This section finds the biaxial strain in the (001) plane at which KLaRuO4 (I4mm) has a volume per atom of 14.37 Å³, within 0.04 Å³. The runs use revPBE in the unnamed code. Values can be obtained at 0, +1.5, +3 and +4.5 %, but not in between.

A first run is made at 0 %. The result is 14.09 Å³.

The next run uses +1.5 % and gives 14.39 Å³. This choice follows from the last result, which was too low, and from the fact that stretching a crystal usually gives it more volume. The result is close enough to the target. The search took two runs.